At which biaxial strain in the (0001) plane does the mean nearest-neighbour distance of AlIn3O6 (R3) come to 2.04 Å, within 0.01 Å? This is answered with calculations in MACE, using MACE-MPA-0. The only settings that can be computed are -1.2, 0, +1.2 and +2.4 %.

At 0 %, the first run gives 2.01 Å. The last value was too low. It is known that stretching a crystal usually moves its atoms apart. We therefore try +2.4 %. With this setting the result is 2.04 Å. This value is close enough to 2.04 Å. The search ends after two runs.